Calculations with PBEsol in GPAW were run to find the pressure that brought the density of TiCoSb (half-Heusler) to 7.75 g/cm³ within 0.02 g/cm³. Only the settings 0, 2, 4 and 8 GPa were available for runs.

The starting point was 0 GPa. The result was 7.72 g/cm³. It was known that pressure raises the density. As the current value was too low, the search moved to 4 GPa, which gave 7.91 g/cm³. Since the results at 0 GPa and 4 GPa bracketed the target, the next run was at 2 GPa, between them. This gave 7.81 g/cm³. Although 7.75 g/cm³ fell between the results for 0 GPa and 2 GPa, neither was within the tolerance, and these two settings were adjacent. The closest run was 0 GPa, which gave 7.72 g/cm³. By linear interpolation, the target corresponded to about 0.7 GPa.

A complete log of the runs, in order of execution, follows.

| pressure (GPa) | density (g/cm³) |
|---|---|
| 0 | 7.72 |
| 4 | 7.91 |
| 2 | 7.81 |